**Locating the strain along [100] under uniaxial stress at which Si3GeSnC3 (Pmm2) attains a given density**

We sought the strain along [100] under uniaxial stress at which the density of Si3GeSnC3 (Pmm2) reaches 4.751 g/cm³ to within 0.008 g/cm³, using PET-MAD-S 1.6 calculations in UPET. Runs are available at -3, -1.5, 0, +1.5 and +3 % and at no other settings.

At -1.5 %, the initial run gave a value of 4.826 g/cm³.

It is known that stretching a crystal usually lowers its density. With the current value too high, the search moved to +1.5 %, where the result was 4.750 g/cm³.

With this value inside the tolerance, the search was concluded.

By interpolation, the precise value of 4.751 g/cm³ corresponds to about +1.46 %.